Among 12 crystals of space group R3m, we look for one whose maximum zone-centre phonon frequency without LO shift comes to 314 cm⁻¹, allowing 10 cm⁻¹ either way. We calculate the maximum zone-centre phonon frequency without LO shift with PBEsol in the unnamed code, one crystal at a time.

The table below lists the volume per atom of each candidate, known from earlier calculations.

| candidate | volume per atom (Å³) |
|---|---|
| Al3Cu3Ag | 14.1 |
| AlIn3As2P2 | 25.4 |
| Zn3HgSeS3 | 21.4 |
| RuWN | 11.4 |
| Zn2Cd3Te3S2 | 27.8 |
| ZnTe | 27.9 |
| GePb2C | 24.7 |
| ZrHfN2 | 14.7 |
| TaVC2 | 12.4 |
| CdO | 16.1 |
| NaCoTeO | 15.6 |
| Ga4SbP3 | 22.1 |

Earlier results for crystals of space group R3m show that those with a larger volume per atom mostly have a lower maximum zone-centre phonon frequency without LO shift. We can use this to guide our choice among the candidates.

To begin, we calculate CdO and obtain a maximum zone-centre phonon frequency without LO shift of 443 cm⁻¹. The result is above the target. Moving to a larger volume per atom leads to Ga4SbP3, whose volume per atom is 22.1 Å³. The calculation gives 364 cm⁻¹. A straight line through the last two results puts the target at a volume per atom of about 25.9 Å³. Of the candidates left, AlIn3As2P2 comes nearest, with 25.4 Å³, and it gives 421 cm⁻¹. Against our expectation, AlIn3As2P2 lands further from the target. This reminds us that the volume per atom is not the whole story. We carry on with the search. To bring the value down, a crystal with a larger volume per atom is needed. ZnTe, with a volume per atom of 27.9 Å³, gives 199 cm⁻¹. If we draw a straight line through the last two results, it reaches the target at a volume per atom of roughly 26.6 Å³. The closest remaining candidate is Zn2Cd3Te3S2 (27.8 Å³), which gives 308 cm⁻¹. This falls within the tolerance, so the search is complete after five runs, and this crystal is our answer.